We seek the strain along [001] under uniaxial stress at which CdTe (zinc blende) has a minimum direct gap of 0.617 eV, to within 0.004 eV, and determine it with PBEsol calculations in VASP. Only a discrete set of settings can be examined here, namely 0, +1.2, +2.4 and +3.6 %.

The search starts at 0 %, where the calculation gives 0.645 eV. The first run used a setting at one end of the available range, and its value came out too high. Only the settings on one side of it therefore remain, and the next is +1.2 %, which gives 0.618 eV. This is close enough to the target, and no further run is needed.